For MnFeNi3Pd3 (P-4m2), we search for the biaxial strain in the (100) plane that brings the mean nearest-neighbour distance to 2.5477 Å. A result within 0.0020 Å counts as a match. The method is PBEsol, and the program is VASP. Only the following settings are possible for the runs: -2.4, -1.6, -0.8 and 0 %.

We begin with a run at -0.8 %. It gives 2.5321 Å.

It is known that stretching a crystal usually moves its atoms apart. The current value is too low, so the next setting was 0 %. This run gave 2.5473 Å.

So the target of 2.5477 Å is met within the tolerance. It took two runs.